Calculations with r2SCAN, run in VASP 6.6.1, can tell us at which biaxial strain in the (0001) plane the strain normal to the plane of Si12Ge3Sn (R3m) comes to 0.3 %, within a tolerance of 0.1 %. It helps to keep in mind that the calculations cover just -1.5, -0.75, +0.75 and +1.5 %, and nothing beyond these settings.

The search opens at -1.5 %, with a result of 0.6 %. With the current result too high, physics offers a clear hint: a crystal that is stretched in a plane usually gets thinner across it. Following that hint, the search moves to +0.75 %, which gives -0.3 %.

If the result changed in a straight line, the target would lie at about -0.75 %. The run at -0.75 %, the nearest available setting, gives 0.3 %. The value now falls within the accepted range around the target, so the search is complete after three runs.